**Selecting a crystal by Young's modulus from crystals that contain indium**

I searched 9 crystals that contain indium for a Young's modulus of 172 GPa within 5 GPa. The Young's modulus of each candidate was computed individually with PBEsol in the unnamed code.

Earlier calculations give the volume per atom for every candidate, as shown below.

| candidate | volume per atom (Å³) |
|---|---|
| GaIn3Cd2O8 (R-3m) | 13.2 |
| InNi4Ge3 (Im-3m) | 13.2 |
| CaInAsO (P6_3mc) | 20.9 |
| YScInN3 (I4mm) | 12.8 |
| In2AuP3 (P3m1) | 23.6 |
| La2GaInO6 (R3) | 13.9 |
| MgGaInSnN4 (Pm) | 13.6 |
| Ga2In2Bi3As (Pmm2) | 32.2 |
| Al3In2As2P3 (R3m) | 23.3 |

Earlier results show a tendency among crystals that contain indium: a larger volume per atom mostly goes with a lower Young's modulus. This served as a guide for the choice.

I began with CaInAsO, which gave 77 GPa.

To bring the value up, I chose YScInN3, whose volume per atom is smaller at 12.8 Å³. Its result was 272 GPa.

With the result too high, a larger volume per atom was called for, and MgGaInSnN4 (13.6 Å³) came next, giving 172 GPa.

The calculation for MgGaInSnN4 gave 172 GPa, which meets the target of 172 GPa.